Here is how I searched 12 crystals that contain antimony for a mean nearest-neighbour distance of 2.17 Å, within 0.02 Å. The runs used PET-OMat-S in UPET, one candidate at a time. Here are the candidates with their known mean atomic masses:

```
candidate         structure  mean atomic mass (u)
AlB3SbN3                 Cm                 27.90
AlIn4Sb4As               P1                104.82
Mn3Zn2Co6Sb           P-3m1                 64.24
Al3Ga2Sb2As3             Cm                 68.87
Al2B2SbP3              Fmm2                 36.28
AlGa2SbAs2            I-4m2                 73.01
AlGa3SbAs3               Cm                 72.83
ErY3Ni4Sb4            P-43m                 96.32
Sn3Sb2                Pn-3m                119.93
LuNiSb         half-Heusler                118.47
Ta2Nb2SbAs4P3            Cm                 88.51
SrSbH                   R3m                 70.13
```

Earlier results help here. For crystals that contain antimony, those with a higher mean atomic mass mostly show a larger mean nearest-neighbour distance. So the mean atomic mass guides the search.

The first candidate was ErY3Ni4Sb4. Its mean nearest-neighbour distance came out at 2.74 Å.

The value was too high, so the next candidate needed a lower mean atomic mass. Mn3Zn2Co6Sb has 64.24 u. Its result was 2.44 Å.

Drawing a straight line through the last two points gives a mean atomic mass of roughly 35.37 u. Al2B2SbP3, at 36.28 u, is the nearest one left. It gave 2.16 Å.

That matches 2.17 Å within the tolerance. This is the one. It took three runs.